Among 13 crystals that contain indium, we look for one with a band gap of 0.570 eV, within 0.100 eV. We calculate candidates one by one with HSE06 in VASP. r2SCAN supplies the relaxed structures on which these calculations rest. Our starting point is the mean atomic mass of each candidate, listed below.

| candidate | structure | mean atomic mass (u) |
|---|---|---|
| GaIn2Sb2As | P3m1 | 102.97 |
| InAlN2 | Pmc2_1 | 42.45 |
| Ga4In3AgS8 | P4/m | 61.73 |
| YSc2InN4 | Cmmm | 43.71 |
| GaIn5N6 | P3m1 | 60.66 |
| InTe | Immm | 121.21 |
| In6As5P | P3m1 | 91.21 |
| ScTa2InO8 | P2 | 54.14 |
| ScIn5N6 | P-4m2 | 58.59 |
| YAlIn2N4 | Pmm2 | 50.19 |
| InSiP | R3m | 57.96 |
| LuInN2 | P4/mmm | 79.45 |
| In5Sb2As3 | I-4m2 | 104.24 |

For crystals that contain indium, earlier results link a higher mean atomic mass to a smaller band gap in most cases. We let this steer the search.

For InSiP, our first candidate, the band gap is 1.514 eV. The value is too high. Next comes LuInN2, whose mean atomic mass of 79.45 u is higher, and it gives 0.725 eV. The last two results, on a straight line, place the target at a mean atomic mass near 83.67 u. In6As5P lies closest with 91.21 u and gives 0.561 eV. The result lies within the tolerance of the target, which makes this the crystal we seek.